# Tuning the band gap of SnSeS (P2/m) by strain along [001] under uniaxial stress

This search concerned the strain along [001] under uniaxial stress needed for SnSeS (P2/m) to reach a band gap of 0.72 eV, within 0.01 eV. The band gap was calculated with PBE+D3(BJ), using VASP. Runs were possible at 0, +1, +2 and +3 % and at no intermediate or further settings.

The first value obtained, at +2 %, was 0.61 eV.

The value lay below the target, but one run did not indicate the direction of change. A second run at +1 % gave 0.66 eV.

A straight line through the last two runs reached the target at about -0.2 %. The nearest available setting was 0 %, which gave 0.72 eV.

The result lay within the tolerance of the target, so the search for 0.72 eV was complete after three runs.

The runs were recorded as follows, listed in the order of execution.

```
strain (%)  band gap (eV)
2                    0.61
1                    0.66
0                    0.72
```